For CdSnO3 (R-3), the biaxial strain in the (10-10) plane is sought at which the minimum direct gap equals 1.078 eV within 0.010 eV. All runs use PBEsol in VASP. Calculations are available only at the following settings: 0, +1, +2 and +3 %.

The first run, at 0 %, gives 1.154 eV. Too high a value at the very first setting, which lies at one end of the range, leaves settings on one side only. Of these, +1 % is tried next and gives 1.079 eV. Here the result is close enough to 1.078 eV to fall within the tolerance, which ends the search.